**The pressure at which Sn3PbTe4 (Pm-3m) attains a chosen density**

For Sn3PbTe4 (Pm-3m), we searched for the pressure that brings the density to 7.8 g/cm³, allowing a deviation of 0.1 g/cm³, using PBEsol as implemented in VASP 6.6.1. Runs are available at 0, 1.5, 3 and 6 GPa and at no other settings.

Our first calculation was done at 1.5 GPa. It yields 7.3 g/cm³.

The value so far is too low. Since pressure raises the density, the next run moved to 6 GPa, which gave 7.8 g/cm³.

This is within the tolerance of the target value, so the search ends here after two runs.